**Finding the pressure that gives Ba3ZrTi2O9 (Cmm2) the wanted lattice parameter c**

Using PBEsol in VASP, we search for the pressure that gives Ba3ZrTi2O9 (Cmm2) a lattice parameter c of 4.062 Å, within 0.006 Å. Calculations were possible only at 0, 2.5, 5, 7.5 and 10 GPa.

Our first run is at 0 GPa, and it comes out at 4.159 Å. The value so far is too high. Since pressure usually shortens the lattice parameters, the next setting should lie on the side that corrects this, so we try 2.5 GPa, which gives 4.122 Å. Drawing a straight line through the last two results, we expect the target at about 6.6 GPa. The nearest setting we can use is 7.5 GPa. It gives 4.063 Å. Since the result now agrees with the target within the tolerance, no further runs are needed.